We want to find, among 13 crystals that contain tantalum, a crystal with a density of states near the Fermi level of 0.46 states/eV per atom, allowing 0.02 states/eV per atom either way. The density of states near the Fermi level is calculated one candidate after another with PBEsol in GPAW 26.7.0. The volume per atom of every candidate is already known from earlier calculations, and the values are collected in the following table.

\begin{tabular}{lr}
\hline
candidate & volume per atom (Å³) \\
\hline
Ta2NbIr (Heusler) & 16.392 \\
TaVH (Cm) & 11.075 \\
TaNb2C3 (I4/mmm) & 10.969 \\
TaNbSi (P3m1) & 17.219 \\
TaNbW2 (P4mm) & 16.498 \\
TaFeSn2O6 (P4/mmm) & 12.259 \\
Ti2Ta2Nb2C3 (C2/m) & 13.406 \\
TaNbMo2 (P2/m) & 16.314 \\
TaW (Cmme) & 16.574 \\
LaTaCoAu (Amm2) & 20.321 \\
TaVC2 (P4/mmm) & 10.050 \\
TaAlRu2 (P4/mmm) & 14.407 \\
HfTa2NbN4 (P2/m) & 10.709 \\
\hline
\end{tabular}

Among crystals that contain tantalum, earlier results show that a larger volume per atom mostly goes with a higher density of states near the Fermi level. This trend helps us decide which candidate to try next.

The first candidate is TaNbMo2, and its density of states near the Fermi level comes out as 0.65 states/eV per atom.

We are above the target and therefore move to a smaller volume per atom. For Ti2Ta2Nb2C3, at 13.406 Å³, we find 0.46 states/eV per atom.

With this result the search ends, since the crystal matches the target of 0.46 states/eV per atom.